At what biaxial strain in the (10-10) plane does the volume per atom of ThLaRu6B4 (P6/mmm) come to 13.36 Å³, within 0.02 Å³? To find out, calculations were run with r2SCAN in the unnamed code. Calculations are available only at the settings -3, -2, -1 and 0 %.

The initial run is made at 0 % and gives 13.53 Å³. It is established that stretching a crystal usually gives it more volume. Since the value so far is too high, the search moved to −1 %, where the calculation gave 13.37 Å³. Since this value is within the tolerance of the target value, no further runs are needed.